Finding the biaxial strain in the (001) plane at which CoCu6Pt (P4/mmm) reaches a given volume per atom

In this exercise, the biaxial strain in the (001) plane is varied until the volume per atom of CoCu6Pt (P4/mmm) equals 11.835 Å³ within 0.005 Å³. The values are calculated with PBEsol using VASP. Runs may be carried out at 0, +0.8, +1.6 and +2.4 %, and at no other settings.

The first run, at 0 %, gives 11.764 Å³. Because stretching a crystal usually gives it more volume, a result that is too low tells us on which side of the current setting to look. The next run uses +1.6 % and yields 11.837 Å³.

This value is close enough to 11.835 Å³, and the search is complete after two runs. If the value is taken to vary linearly between the runs, the target of 11.835 Å³ itself corresponds to about +1.556 %.